GeSe (single layer): band gap controlled by biaxial strain in its plane

Which biaxial strain in its plane gives GeSe (single layer) a band gap of 0.73 eV, to within 0.02 eV? PBEsol runs in VASP settle this. The accessible settings are limited to -1, 0, +1 and +2 %.

First run: 0 %, giving 0.88 eV. This is too high, and one run does not show which way to go. A second run at +1 % gives 0.96 eV. By a straight line through the last two points, the target lies at about −1.9 %. −1 % is nearest and gives 0.72 eV. That is within the tolerance. The search stops here, after three runs.